# Finding the biaxial strain in its plane for a target mean nearest-neighbour distance in LaNdBr4 (single layer)

This search concerns LaNdBr4 (single layer) and its mean nearest-neighbour distance. The target is 3.240 Å, with a tolerance of 0.005 Å. The setting to vary is the biaxial strain in its plane, and the runs use PET-OMat-S in UPET. Calculations are available only at 0, +1.5, +3 and +6 %.

At 0 %, the first run gives 3.132 Å.
At this point the value is too low. The relevant fact is that stretching a crystal usually moves its atoms apart. This points to +3 % as the next setting. The run gives 3.182 Å.
A straight line through the two latest runs suggests about +6.5 %. The run is made at +6 %, the closest available setting. It gives 3.237 Å.
That meets the target of 3.240 Å. No further runs are needed.